Runs at different values of the thickness of a film with (11-20) faces were performed with PBEsol in VASP 6.6.1 in order to bring the mean nearest-neighbour distance of Mg3ZnS4 (P-6m2) to 2.3908 Å, within 0.0010 Å. Only the settings 4.2, 6.3, 8.4 and 10.6 Å could be sampled in the runs.

Starting at 8.4 Å, the calculation yields 2.3803 Å. A second run is required because the first value lies below the target and a single point does not indicate the direction. At 6.3 Å, 2.3780 Å is obtained. The direction of the last step proved wrong. A calculation at 10.6 Å, on the other side, gives 2.3907 Å. The result therefore agrees with the target of 2.3908 Å within the tolerance, so no further runs were made. In total, three runs were required.